This search determines the strain along [001] under uniaxial stress that gives WBi2O6 (Aea2) a transverse strain of -0.223 % within 0.020 %. Each run is a SevenNet-0 calculation in SevenNet. Results can be obtained for -1.6, -0.8, +0.8 and +1.6 %, and for no setting in between or beyond.

Starting at -0.8 %, the result is 0.118 %. So far the result is too high. It is known that a crystal that is stretched in one direction usually shrinks across it. This points to +0.8 % as the next setting, and it gives -0.114 %. The linear estimate from the last two runs is about +1.55 %. The closest setting that can be run is +1.6 %, and it gives -0.222 %. The result lies close enough to the target of -0.223 %, so no further run is needed.